So we have 9 crystals that contain platinum to pick from. Target minimum direct gap: 3.08 eV, tolerance 0.10 eV. Calculations are PBE0@PBE in GPAW, one crystal at a time. The structures weren't relaxed with the same method. That was done beforehand with PBEsol.

We don't have to calculate the mean atomic mass. It's already known for every candidate:

| candidate | structure | mean atomic mass (u) |
|---|---|---|
| Rb2PtCl6 | Fm-3m | 64 |
| Ta2Pt3Se8 | Pbam | 121 |
| CdPtF6 | R-3m | 53 |
| Na2PtH4 | I4/mmm | 35 |
| K2PtH4 | I4/mmm | 40 |
| ZrPtGe | half-Heusler | 120 |
| HgPtF6 | R-3m | 64 |
| Na2PtCl6 | Fm-3m | 50 |
| ZnPtF6 | R-3m | 47 |

For crystals that contain platinum, a higher mean atomic mass mostly goes with a smaller minimum direct gap. That is what earlier results show. So it guides our choice.

Start with HgPtF6. It comes out at 4.33 eV. Above target. Next is ZrPtGe, whose mean atomic mass is higher, at 120 u. We get 3.10 eV. This crystal fits. The search ends here.